# Lattice parameter c of In12CuAg2Au (Pmm2) as a function of pressure

Calculations with PBEsol in VASP were used to determine the pressure at which the lattice parameter c of In12CuAg2Au (Pmm2) reaches 13.626 Å, within 0.010 Å. No settings other than 0, 0.5, 1 and 2 GPa were considered in the calculations.

The first run, at 0 GPa, gives 13.757 Å. The next run used 0.5 GPa, which gave 13.689 Å. This setting was chosen on the side indicated by physics, since pressure usually shortens the lattice parameters and the preceding value was too high. A straight line through the last two runs reaches the target at about 0.96 GPa. The nearest available setting is 1 GPa, which gives 13.631 Å. This value lies within the tolerance, so the search was concluded after three runs.